Tuning the lattice parameter c of La4NiPdO8 (C2/m) through the pressure

The aim of this part of the work was to locate the pressure for which the lattice parameter c of La4NiPdO8 (C2/m) equals 8.050 Å within a tolerance of 0.010 Å. The calculations were carried out with PET-OMat-S in UPET. Since runs are possible only at 0, 1.5, 3 and 4.5 GPa, the answer is restricted to these values.

We began at 0 GPa, where the calculation yields 8.199 Å. It is known that pressure usually shortens the lattice parameters. As the current result was too high, this pointed to 3 GPa as the next setting, and the run there gave 7.982 Å. The straight line defined by the last two results crosses the target at approximately 2.1 GPa, so the next run was made at 1.5 GPa, the nearest available setting. It yields 8.053 Å. This value lies within the tolerance, so the search was complete after three runs.